We want to find the pressure at which InCu (R-3m) has a change in volume per atom of −17.02 %, give or take 0.50 %. The runs use PBE in VASP 6.6.1. For this question the available settings are 5, 10, 15 and 20 GPa. Intermediate values cannot be run.

The first run, at 15 GPa, gives −14.27 %. Since the result is too high and the direction is not yet known, a second run follows at 10 GPa, giving −10.80 %.

Drawing a straight line through the last two results, we expect the target at about 19.0 GPa. The nearest setting we can use is 20 GPa, and it gives −17.15 %. This is within the tolerance, so the search ends here.